We want the longitudinal speed of sound of MgSe (rock salt) to equal 4.86 km/s, within 0.10 km/s. The setting we vary is the share of Se replaced by Te. Each run is a PBEsol calculation in the unnamed code. Only the following settings can be chosen for a run: 0, 16.7, 66.7, 83.3 and 100 %.

The first run is at 83.3 %. It gives 4.50 km/s. The target is higher than this. With only one run, the direction is unknown. So we also calculate at 100 %, which yields 4.38 km/s. A linear estimate from the last two runs points to about 33 %. We cannot use that exact value. The closest setting is 16.7 %, and it gives 5.16 km/s. A straight line through the two latest points crosses the target at roughly 49 %. So we go to 66.7 %, the nearest setting. This gives 4.63 km/s. Look at 16.7 % and 66.7 %. No other setting lies between them. The target of 4.86 km/s falls between their results. But both results miss the tolerance. So the search ends with 66.7 % as the closest, at 4.63 km/s. Drawing a straight line between the two results gives about 45 %.